Tuning the entropy at 298 K of YCu (CsCl type) by share of Cu replaced by Au

Using PBEsol in VASP 6.6.1, we looked for the share of Cu replaced by Au at which the entropy at 298 K of YCu (CsCl type) comes to 51.0 J/(K·mol of atoms), allowing a deviation of 0.4 J/(K·mol of atoms). Calculations are available only at 0, 33.3, 66.7 and 100 %, so the answer is limited to these settings.

A first calculation at 33.3 % yields 46.0 J/(K·mol of atoms).

That falls short of the target. To learn which way to move, we ran a second calculation at 0 %, with a result of 43.3 J/(K·mol of atoms).

The last two runs, joined by a straight line, suggest roughly 95 %, and the nearest setting we could use, 100 %, yields 51.0 J/(K·mol of atoms).

That settles it: 100 % gives 51.0 J/(K·mol of atoms), which meets the target.